Among 13 crystals of three elements, one was sought whose estimated Vickers hardness came to 4.89 GPa, to within 0.60 GPa. The candidates were calculated one by one with SevenNet-l3i5, using SevenNet. The volume per atom of each candidate was known from earlier calculations and is listed in the following table.

```
candidate  structure  volume per atom (Å³)
In3AsN2         P3m1                 19.69
Al4InSb5          Cm                 31.40
SiGe2Sn3        P3m1                 28.79
GaAlP2         P-4m2                 20.82
GeSn2N4        I-42d                 13.01
AlBN2            R3m                  8.38
B4PN3          P-43m                  7.05
GeSn2N4       P2_1/m                 15.77
Ga4InSb5          Cm                 30.93
GaIn5N6           R3                 15.30
Al2SbAs        P-4m2                 27.23
Si7SnC8         P3m1                 11.19
In6As5P         P3m1                 29.12
```

The selection was guided by earlier results for crystals of three elements, in which the estimated Vickers hardness was mostly lower where the volume per atom was larger.

1. The first candidate was GeSn2N4 (I-42d), whose estimated Vickers hardness came out at 9.63 GPa.
2. This was too high, so a crystal with a larger volume per atom was taken next: In3AsN2, whose volume per atom was 19.69 Å³. It gave 3.81 GPa.
3. The value lay below the target. The next candidate therefore had a smaller volume per atom: GeSn2N4 (P2_1/m), with 15.77 Å³, which gave 6.10 GPa.

After three runs, the search was brought to a close with no crystal found. The results gathered up to that point, read according to the guiding rule, placed the volume per atom of the sought crystal between 15.77 Å³ and 19.69 Å³. No remaining candidate had a value in that interval, and the closest result had been 3.81 GPa for In3AsN2.